The question addressed here is which of 9 films with (110) faces that contain platinum reaches a work function of 5.416 eV, with a tolerance of 0.040 eV. It is answered by calculating the work function with PBEsol in VASP, candidate by candidate.

Earlier calculations provide the mean nearest-neighbour distance for every candidate, as given in the following table.

| candidate | crystal structure | film | mean nearest-neighbour distance (Å) |
|---|---|---|---|
| CePt(110) | Cmcm | 7.2 Å | 2.819 |
| AlCo2Pt(110) | Pmmm | 6.4 Å | 2.481 |
| MgScZnPt(110) | – | 9 Å, Mg at the surface | 2.717 |
| LiMg2Pt(110) | Heusler | 11.3 Å | 2.702 |
| Nb2PtRu(110) | P4/mmm | 6.0 Å | 2.657 |
| Fe2Ni3Pt(110) | P4/mmm | 7.3 Å | 2.429 |
| Pt(110) | fcc | 4.2 Å | 2.633 |
| HgPtSn(110) | half-Heusler | 9.1 Å | 2.726 |
| CsRbPt3S4(110) | Fmm2 | 11.0 Å | 2.537 |

Earlier results for films with (110) faces that contain platinum show that those with a larger mean nearest-neighbour distance mostly have a smaller work function. This trend guides the choice of the next candidate.

For the first candidate, HgPtSn(110), the calculation yields 4.579 eV. Too low. The search turns to Pt(110), whose mean nearest-neighbour distance of 2.633 Å is smaller, and finds 5.442 eV. This crystal therefore meets the target of 5.416 eV within the tolerance and is the one sought.